This section searches for the pressure that brings the lattice parameter a of Ni2AsP (C2/m) to 11.51 Å, to within 0.01 Å, using MACE-MPA-0 calculations in MACE 0.3.16. The choice is limited to 0, 2, 4, 6 and 8 GPa, since these are the only settings at which runs can be made.

A first run is made at 0 GPa. It gives 11.62 Å. It is known that pressure usually shortens the lattice parameters. As the value obtained so far is too high, the search moves to 2 GPa, and the result there is 11.56 Å. A straight line through the last two runs reaches the target at about 3.7 GPa. The nearest available setting is 4 GPa, which gives 11.51 Å. The result lies within the tolerance, and the search stops here.

The following table records each of these runs in sequence, from the first to the last.

\begin{tabular}{lr}
\hline
pressure (GPa) & a (Å) \\
\hline
0 & 11.62 \\
2 & 11.56 \\
4 & 11.51 \\
\hline
\end{tabular}